Looking through sheets that contain gallium for a crystal with a given ionisation energy

Which of 14 sheets that contain gallium has an ionisation energy of 4.687 eV, within 0.070 eV? We calculate the ionisation energy one candidate at a time with PBEsol in VASP.

The table below lists the band gap for every candidate, taken from earlier calculations.

\begin{tabular}{lr}
\hline
candidate & band gap (eV) \\
\hline
Ga3As2N & 0.3 \\
Al2Ga4Se5S & 2.2 \\
Ga3P2N & 1.2 \\
GaIn2Te3 & 1.6 \\
Al7GaTe4Se4 & 1.4 \\
GaClO & 1.3 \\
AlGaIn2Se4 & 1.5 \\
AlGaPBr & 0.4 \\
GaBiS3 & 1.7 \\
GaBi3Te6 & 0.4 \\
CrGaBr6 & 1.6 \\
Ga8Te2Se5S & 1.7 \\
NaGaI4 & 1.0 \\
Ga2Te3 & 0.0 \\
\hline
\end{tabular}

Among sheets that contain gallium, a larger band gap has mostly gone with a higher ionisation energy in earlier results, which helps us decide what to try.

1. The first candidate is GaIn2Te3, with an ionisation energy of 5.396 eV.
2. Too high. We move to NaGaI4, whose band gap is smaller at 1.0 eV, and get 5.992 eV.
3. The rule of thumb does not hold for NaGaI4, whose result moved away from the target. Other factors besides the band gap matter, so we carry on. Since the result is above the target, we pick a crystal with a smaller band gap, namely Ga3As2N (0.3 eV). It gives 4.732 eV.

That meets the target of 4.687 eV, and this crystal is the one we were after.